For K6ZnSe4 (P6_3mc), the biaxial strain in the (0001) plane giving a strain normal to the plane of 0.9 %, within 0.2 %, is located through r2SCAN calculations in VASP. The available settings are limited to -1.5, -0.75, +0.75 and +1.5 %. No other values can be run.

At +1.5 %, the result is -1.5 %.

The current value is too low, and a crystal that is stretched in a plane usually gets thinner across it. The search therefore moves to -0.75 %. The result there is 0.8 %. At -0.75 %, with 0.8 %, the target of 0.9 % is met. The search took two runs.